## Picking from films with (111) faces the crystal closest to a target work function

Which of these 11 films with (111) faces has a work function of 3.750 eV, within 0.050 eV? We find out by calculating one candidate after another with PBE in SIESTA 5.4.2. Known mean nearest-neighbour distances of the candidates, from earlier calculations:

```
candidate      crystal structure                     film  mean nearest-neighbour distance (Å)
Co3Cu2(111)                    –  10 Å, Cu at the surface                                 2.44
Al(111)                      fcc                    7.0 Å                                 2.84
Ti4Ni3W2(111)                  –   10 Å, W at the surface                                 2.45
In(111)                        –   9 Å, In at the surface                                 3.25
Nb3Sn(111)            Cu3Au type                    4.8 Å                                 2.78
Cu(111)                        –  10 Å, Cu at the surface                                 2.52
NiCu3(111)            Cu3Au type                    6.1 Å                                 2.52
YIn3(111)                      –  11 Å, In at the surface                                 3.22
PdPt3(111)            Cu3Au type                    9.1 Å                                 2.78
Ni2Cu3(111)                    –  10 Å, Ni at the surface                                 2.51
Li8Ag2O5(111)                  –  13 Å, Ag at the surface                                 2.03
```

The choice is guided by earlier results for films with (111) faces, in which a larger mean nearest-neighbour distance mostly meant a smaller work function.

The first crystal calculated is Cu(111). Result: 4.772 eV.

Above target. Next is YIn3(111), with a larger mean nearest-neighbour distance of 3.22 Å. Result: 3.677 eV.

Too low. So next a crystal with a smaller mean nearest-neighbour distance: Al(111), whose mean nearest-neighbour distance is 2.84 Å. It gives 3.752 eV.

So this is the crystal we were looking for.